Target: an ionisation energy of 5.594 eV for AlN (P6_3/mmc), give or take 0.020 eV. The setting to find is the thickness of a film with (10-10) faces. Calculations are done with HSE06@PBE in GPAW 26.7.0. The crystal structures were relaxed beforehand with PBE, a different method from the one used here. The available settings are 5.7, 8.6, 11.5 and 14.3 Å. There are no runs at any other setting.

We start at 11.5 Å. That gives 5.484 eV. That is too low, and one run does not tell us which way to go. So a second run at 8.6 Å: it gives 5.593 eV. That meets the target of 5.594 eV within the tolerance, which ends the search.